## Finding the biaxial strain in the (010) plane that gives GaInS3 (Cm) a target mean nearest-neighbour distance

This search asks at which biaxial strain in the (010) plane the mean nearest-neighbour distance of GaInS3 (Cm) reaches 2.3994 Å, within 0.0007 Å. PET-MAD-S 1.6+D3(BJ) calculations in UPET answer it. The data set contains runs at -0.75, 0, +0.75 and +1.5 % only.

The search begins at 0 %, which gives 2.3904 Å.

So far the result is too low. Because stretching a crystal usually moves its atoms apart, the next run uses +1.5 % and obtains 2.3990 Å.

This value falls within the tolerance of the target, so the search ends here after two runs.